Goal: find, among 10 crystals that contain aluminium, a crystal with a Debye temperature of 426.30 K, within 10.00 K. We run PBE in the unnamed plane-wave code on one candidate at a time. From earlier calculations we already know the volume per atom for every candidate. The table lists them.

| candidate | volume per atom (Å³) |
|---|---|
| ScAlIn4N6 (Cm) | 14.777 |
| YSc4AlN6 (Cm) | 11.637 |
| AlIn5N6 (P31m) | 14.999 |
| GaAlN2 (R-3m) | 9.077 |
| Al8Fe4Co3Ni (Pm-3m) | 11.723 |
| YScAl2O6 (P-3m1) | 11.291 |
| Al5InN6 (P31m) | 11.409 |
| Al3InO6 (Cm) | 10.884 |
| Al2Ru (Fddd) | 14.045 |
| GaAlSb2 (R3m) | 30.076 |

Looking at earlier results for crystals that contain aluminium, we see that a larger volume per atom usually comes with a lower Debye temperature. That tells us where to look. First up is GaAlN2: 847.48 K. Since the result is above the target, we pick GaAlSb2 with its larger volume per atom of 30.076 Å³. That gives 263.99 K. This is too low. A crystal with a smaller volume per atom is next. This is AlIn5N6, with a volume per atom of 14.999 Å³. It gives 420.78 K. This crystal fits, and the search ends after three runs.